At which biaxial strain in the (0001) plane does the mean nearest-neighbour distance of GeSnBi2Te5 (R3m) come to 2.9788 Å, within 0.0007 Å? This question is answered here with LDA calculations in CP2K 2026.2. Only the settings -1.5, -1, -0.5 and 0 % were available for the runs.

The first run, at 0 %, gives 2.9886 Å.
Physics gives a clear hint here: stretching a crystal usually moves its atoms apart. With the value too high, the next setting to try was -1 %, and it produced 2.9786 Å.
This value is sufficiently close to the target, and so no further runs were needed.